Among 8 crystals of three elements, we search for one whose maximum zone-centre phonon frequency without LO shift is 467 cm⁻¹ within 9 cm⁻¹. The candidates are calculated one by one with PET-OMAD-S, using UPET 0.3.1.

Each candidate's mean atomic mass is already available and is shown in the table.

| candidate | structure | mean atomic mass (u) |
|---|---|---|
| CoPdSi4 | P4/mmm | 46 |
| Cd3WS6 | Fm-3m | 71 |
| NbWMo2 | Pm | 117 |
| InCuSe2 | I-42d | 84 |
| Li3Ag3Sn2 | Pmm2 | 73 |
| MgCdSe2 | R-3m | 74 |
| CuSiP2 | I-42d | 38 |
| Pt2SiGe | Pmn2_1 | 123 |

In crystals of three elements, as earlier results show, the maximum zone-centre phonon frequency without LO shift mostly decreases as the mean atomic mass becomes higher. This served as our guide in the search.

For CoPdSi4, the first candidate, the calculated maximum zone-centre phonon frequency without LO shift is 382 cm⁻¹. Since the value is too low, the next choice is CuSiP2, with a lower mean atomic mass of 38 u. Its result is 463 cm⁻¹. That matches the target of 467 cm⁻¹, and the search stops after two runs.